### Tuning the mean nearest-neighbour distance of Cu2BrCl (P3m1) by biaxial strain in the (0001) plane

Using PET-MAD-S 1.6 in UPET 0.3.1, we looked for the biaxial strain in the (0001) plane at which the mean nearest-neighbour distance of Cu2BrCl (P3m1) comes to 2.3615 Å, allowing a deviation of 0.0020 Å. The available runs are restricted to -0.8, 0, +0.8 and +1.6 %, and intermediate settings were not computed.

A first calculation at +0.8 % yields 2.3579 Å.

So far the result is too low. Because stretching a crystal usually moves its atoms apart, the search continued with +1.6 % and obtained 2.3655 Å. None of the available settings gives a result within the tolerance of the target. The target, 2.3615 Å, sits between the results at the adjacent settings +0.8 % and +1.6 %. The closer one is +0.8 %, at 2.3579 Å, and linear interpolation places the target at roughly +1.18 %.